Using PBEsol in VASP, we calculate the effective hole mass of 14 crystals that contain zirconium one at a time until one lies within 0.1 mₑ of 0.8 mₑ. The following table gives the band gap of the candidates, taken from earlier calculations.

```
candidate,band gap (eV)
ZrSiGeSnO8 (Pm),1.80
Zr2GeSnO8 (Cmm2),2.49
ZrGeSn2O8 (Pm),1.40
Zr2SN2 (P-3m1),0.53
Zr2CdHgS6 (R32),0.79
ZrHfTeSeS2 (C2),1.17
Zr2HfSiO8 (I-4),4.15
BaZrPb2O7 (Imma),0.55
ZrSn2PbO6 (Fm-3m),1.74
ZrHfO4 (R-3m),3.43
ZrHf3O8 (P-1),3.81
SrCaZrSnO6 (P4/mmm),2.09
ZrNiGe (half-Heusler),0.70
Mg2ZrHfTi2O10 (Cm),3.06
```

Within crystals that contain zirconium, earlier results show that the effective hole mass is mostly larger when the band gap is larger. Candidates are chosen with this in mind. Starting with ZrSiGeSnO8, we get 1.7 mₑ. This is too high, so the next candidate has a smaller band gap: Zr2SN2, with 0.53 eV. It gives 0.4 mₑ. A straight line through the last two results puts the target at a band gap of about 0.92 eV. Of those left, Zr2CdHgS6 comes nearest (0.79 eV), and it gives 0.9 mₑ. This crystal meets the target of 0.8 mₑ, and the search stops here.